**Worked example: which share of C replaced by S yields the wanted distance to the site's neighbours for TiTa3C4 (C2/m)**

We want the share of C replaced by S at which TiTa3C4 (C2/m) has a distance to the site's neighbours of 2.204 Å. A deviation of up to 0.010 Å is acceptable. The calculations use PBEsol in VASP. Only the settings 0, 6.25, 12.5 and 25 % are available for the calculations.

Step 1: run at 6.25 %. The value is 2.417 Å.
The value exceeds the target. We do not yet know the direction of change, so a second run is made at 25 %. The result is 2.487 Å.
That step was in the wrong direction. We turn around and run at 0 %. It yields 2.208 Å.
The result agrees with the target 2.204 Å within the tolerance. We stop after three runs.